Using Quantum ESPRESSO with LDA, we calculate the formation energy of 11 crystals that contain silicon, one at a time, until one reaches −3.0945 eV/atom within 0.1000 eV/atom. For each candidate, the mean nearest-neighbour distance is already known from earlier calculations:

| candidate | structure | mean nearest-neighbour distance (Å) |
|---|---|---|
| SiO2 | rutile | 1.7497 |
| NiPt2IrSi4 | Pm | 2.3588 |
| SiO2 | Fd-3m | 1.5988 |
| TiVCo2Si2 | P2_1/m | 2.3161 |
| Cu2HgSiS4 | I-42m | 2.2154 |
| NiPtSi | half-Heusler | 2.3827 |
| SiGeSn2 | R3m | 2.5562 |
| Ti3MoSi8 | Amm2 | 2.4588 |
| Y2Ni2SiTe | R3m | 2.5581 |
| RuSiO4 | I4_1md | 1.7902 |
| Ni4SiGe3 | Pmn2_1 | 2.2858 |

We are guided by a trend from earlier results for crystals that contain silicon: a larger mean nearest-neighbour distance mostly comes with a higher formation energy.

Our first calculation, for Ti3MoSi8, yields −0.5612 eV/atom. To bring the value down, the search moves to a smaller mean nearest-neighbour distance and takes SiO2 (rutile) (1.7497 Å), which gives −3.1505 eV/atom. With this result the crystal meets the target of −3.0945 eV/atom, and we stop after two runs.